The task is to find, among 12 films that contain antimony, one whose surface energy is 1.158 J/m² within 0.020 J/m². The surface energy comes from SevenNet-0+D3(BJ) calculations in SevenNet 0.13.0, run for one candidate at a time. Earlier calculations already provide the mean nearest-neighbour distance of all candidates:

| candidate | crystal structure | film | mean nearest-neighbour distance (Å) |
|---|---|---|---|
| ScNiSb(110) | half-Heusler | 4.3 Å | 2.486 |
| GaSb(110) | zinc blende | 8.6 Å | 2.633 |
| Ga2In3Sb5(100) | C2 | 20.1 Å | 2.749 |
| Al2GaSb3(010) | Imm2 | 19.6 Å | 2.651 |
| AlGa2Sb3(11-20) | P3m1 | 8.6 Å | 2.636 |
| AlGa3Sb2As2(11-20) | P3m1 | 8.4 Å | 2.502 |
| AlIn2SbAs2(010) | Imm2 | 4.3 Å | 2.580 |
| GaIn4Sb3As2(010) | Cm | 6.7 Å | 2.649 |
| GaAlSb2(11-20) | P3m1 | 4.3 Å | 2.639 |
| Ca4SbAsO(100) | I4mm | 6.8 Å | 2.570 |
| B2SbAs(11-20) | P3m1 | 7.1 Å | 2.092 |
| Al4GaSb2P3(11-20) | R3m | 6.1 Å | 2.421 |

In earlier results for films that contain antimony, the mean nearest-neighbour distance and the surface energy mostly move in opposite directions. A larger mean nearest-neighbour distance therefore points to a lower surface energy, and that guides the choice. Starting with Al2GaSb3(010), the calculated surface energy is 0.693 J/m². To bring the value up, the next candidate has a smaller mean nearest-neighbour distance: Al4GaSb2P3(11-20) (2.421 Å). The result is 0.773 J/m². Too low. The next candidate is B2SbAs(11-20), whose mean nearest-neighbour distance is smaller at 2.092 Å, and it gives 1.158 J/m². That is within the tolerance, so this crystal is the one being looked for.